Looking through crystals of space group R-3m for the right mean nearest-neighbour distance

Goal: find a crystal among 9 crystals of space group R-3m with a mean nearest-neighbour distance of 2.72 Å ± 0.03 Å. Each candidate gets its own SevenNet-l3i5 run in SevenNet.

The candidates, with their mean atomic mass, which is known already:

```
candidate  mean atomic mass (u)
HgPbS2                    118.0
K2Pb3Bi                   151.5
HfTiO4                     48.4
Mn3Ni3Ge2                  60.8
BaPd4O8                    53.2
LiPd                       56.7
ZnPbS2                     84.2
Na4LiF5                    19.4
Na3Li2F5                   17.8
```

The choice leans on earlier results for crystals of space group R-3m, where a higher mean atomic mass has mostly meant a larger mean nearest-neighbour distance. First candidate: BaPd4O8. Its mean nearest-neighbour distance comes out at 2.12 Å. The result is below the target, so the next candidate should have a higher mean atomic mass. HgPbS2 has 118.0 u and comes out at 2.86 Å. That's too high, so next is a crystal with a lower mean atomic mass: Mn3Ni3Ge2, at 60.8 u. It gives 2.42 Å. The last two results, joined by a straight line, point to a mean atomic mass of about 99.8 u. Among the candidates left, ZnPbS2 is nearest, with 84.2 u, and gives 2.70 Å. This crystal fits the target of 2.72 Å. The search ends here.